# Selecting by density from a set of crystals that contain tungsten

We look for a crystal with a density of 8.6 g/cm³, give or take 0.2 g/cm³, among 10 crystals that contain tungsten. The calculations use MACE-MPA-0 in MACE and are done for one candidate at a time. The mean atomic mass is already known for every candidate, as listed below.

| candidate | structure | mean atomic mass (u) |
|---|---|---|
| TiAl2W | Pmmm | 71.4 |
| Al7Pt3WMo | P312 | 87.8 |
| HfW3Se8 | P1 | 113.5 |
| CrWSi2Ge2 | Amm2 | 72.9 |
| TaWN2 | Cm | 98.2 |
| Hf9W4S | P6_3/mmc | 169.6 |
| HfWB2 | Amm2 | 96.0 |
| WAs2 | C2/m | 111.2 |
| NbCrW2C4 | Pmm2 | 70.1 |
| NbW7 | Cmmm | 172.5 |

For crystals that contain tungsten, earlier results suggest that the density tends to be higher when the mean atomic mass is higher. We let this guide the search. Starting with WAs2, we find a density of 10.6 g/cm³. Too high. We therefore choose Al7Pt3WMo, whose mean atomic mass is lower (87.8 u), and find 9.7 g/cm³. We are above the target, so we move to CrWSi2Ge2, with a lower mean atomic mass of 72.9 u. Its result is 8.7 g/cm³. The result fits the target of 8.6 g/cm³, so this is the crystal we wanted. In all, the search took three runs.